The search covers 11 crystals that contain cadmium, with a minimum optical phonon frequency of 68.9 cm⁻¹, within 2.0 cm⁻¹, as the aim. One candidate at a time is calculated with SevenNet-l3i5 in SevenNet 0.13.0. The mean nearest-neighbour distance of each candidate, known from earlier calculations, is listed below.

```
candidate           mean nearest-neighbour distance (Å)
Mg2Cd3Te4Se (Cm)                                  2.764
Cd2PbSe2S (I-4m2)                                 2.695
MgCd2Hg3Se6 (P3m1)                                2.680
LiDy4MnCd2 (R-3m)                                 3.104
Cd2SnO4 (Pbam)                                    2.164
Mg2ZnCdO4 (P4mm)                                  2.108
Cd2FeAgTe4 (Cm)                                   2.736
Mg3Cd3SeS5 (P3m1)                                 2.521
MgZnCdS3 (P3m1)                                   2.429
CdHgS2 (P3m1)                                     2.583
CdHg4Te5 (I-4m2)                                  2.880
```

Among crystals that contain cadmium, a larger mean nearest-neighbour distance has mostly come with a lower minimum optical phonon frequency in earlier results, which guides the selection.

For Mg2Cd3Te4Se, the first candidate, the minimum optical phonon frequency comes out as 27.2 cm⁻¹.

Since the result is too low, Cd2SnO4 is taken next, with its smaller mean nearest-neighbour distance of 2.164 Å. It gives 68.7 cm⁻¹.

The crystal sought is thus found, its value meeting the target of 68.9 cm⁻¹ within the tolerance.